Here is how I searched 10 elemental crystals for a minimum direct gap of 1.37 eV, to within 0.10 eV. Each candidate was calculated separately with r2SCAN+rVV10 in VASP.

The table below lists the volume per atom of each candidate, which I took from earlier calculations.

```
candidate  structure  volume per atom (Å³)
S             P3_221                24.695
Te            P3_121                34.394
B               R-3m                 7.213
Si           diamond                20.028
S             P3_121                24.695
Ge          P4_32_12                20.554
C            diamond                 5.640
Te            P3_221                34.398
Br              Cmce                30.507
Se            P3_221                26.825
```

From what we already know about elemental crystals, a smaller minimum direct gap usually comes with a larger volume per atom. That guided the next pick.

I started with S (P3_121), whose minimum direct gap came out at 2.55 eV. The result exceeded the target, and a candidate with a larger volume per atom was chosen, Br at 30.507 Å³. This gave 1.64 eV. The last two points, on a straight line, suggest a volume per atom of about 32.231 Å³. Among those left, Te (P3_121) is nearest with 34.394 Å³. It came out at 0.31 eV. I've now made three runs in total and found no crystal that fits. Given the rule I followed in choosing candidates, the results point to a volume per atom somewhere from 30.507 Å³ to 34.394 Å³, yet no remaining candidate sits in that interval. Br came nearest, with 1.64 eV.